Calculations with r2SCAN, run in GPAW, were used to find the pressure that brings the density of Zr2Si3Sn2C3 (P3m1) to 5.416 g/cm³, allowing a deviation of 0.010 g/cm³. For this question the available runs cover 0, 2, 4 and 6 GPa only.

The search begins at 4 GPa, where the result is 5.595 g/cm³. Given that pressure raises the density, a result that is too high calls for a move toward 2 GPa. The run there gives 5.509 g/cm³. Taking a straight line through the previous two runs, the target falls at about -0.2 GPa, and the closest setting that can be used, 0 GPa, produces 5.419 g/cm³. The value is close enough to the target of 5.416 g/cm³, which ends the search after three runs.